For Cr2AlC (P6_3/mmc), the strain normal to the plane is to reach 1.174 %, within 0.100 %. The biaxial strain in the (10-10) plane needed for this is found with PBEsol calculations in VASP. The available runs are limited to -2, -1, +1 and +2 %.

At +2 %, the first run gives -0.977 %.
So far the value is too low. It is known that a crystal that is stretched in a plane usually gets thinner across it. The search therefore moves to +1 %, which gives -0.504 %.
A straight line through the last two points crosses the target at about -2.5 %. The run at -2 %, the nearest setting, gives 1.119 %.
This lies close enough to the target of 1.174 %. The search stops after three runs.